The question is at which thickness of a film with (100) faces the electron affinity of ZnCd2Se2S (I-4m2) comes to 3.9 eV, within 0.1 eV. It is settled by LDA calculations run in CP2K 2026.2. The crystal structures had been relaxed with r2SCAN before these calculations. Runs are possible only at 4.2, 6.3, 8.4 and 10.5 Å.

Starting at 10.5 Å: 4.5 eV. First run at an end of the range: too high. Remaining settings all lie on one side, and 6.3 Å is next, with 4.2 eV. Not far enough yet. The next run, further along at 4.2 Å, gives 3.9 eV. This is within the tolerance, so the search ends.